### Crystals with the rock-salt structure: screening by effective hole mass

Target: an effective hole mass of 0.545 mₑ (within 0.040 mₑ) among 8 crystals with the rock-salt structure. Candidates are calculated one at a time with MS2 using GPAW.

Earlier calculations provide the band gap for all candidates, as shown here.

```json
[
  {"candidate": "NaH", "band gap (eV)": 4.3},
  {"candidate": "NaI", "band gap (eV)": 4.5},
  {"candidate": "CaSe", "band gap (eV)": 2.5},
  {"candidate": "NaCl", "band gap (eV)": 6.0},
  {"candidate": "PbTe", "band gap (eV)": 0.6},
  {"candidate": "MgS", "band gap (eV)": 3.4},
  {"candidate": "SrSe", "band gap (eV)": 2.6},
  {"candidate": "NaBr", "band gap (eV)": 5.0}
]
```

Among crystals with the rock-salt structure, a larger band gap has mostly gone with a larger effective hole mass in earlier results. The choice of the next candidate relies on this, within crystals with the rock-salt structure only.

Starting with NaI, the calculated effective hole mass is 0.846 mₑ. Too high: the search moves to a smaller band gap, choosing MgS (3.4 eV). The result is 0.533 mₑ. The search stops here, since this crystal meets the target. Total: two runs.